**How the strain along [100] under uniaxial stress can be chosen to give Al7Ga2As6P3 (Cm) a required band gap**

Here the aim is to adjust the strain along [100] under uniaxial stress until the band gap of Al7Ga2As6P3 (Cm) comes within 0.040 eV of 2.169 eV. Each run is a calculation with GLLB-SC in GPAW 26.7.0. These calculations start from crystal structures that had been relaxed with PBEsol. The available settings are limited to -4.5, -3, -1.5 and 0 %, and the answer must be sought among these.

We begin at 0 % and obtain 2.437 eV.

Since the first run sat at the edge of the available settings and its value was too high, the remaining settings all lie on one side. Of these, -1.5 % is tried next and gives 2.195 eV.

The value agrees with the target of 2.169 eV within the tolerance, which concludes the search after two runs.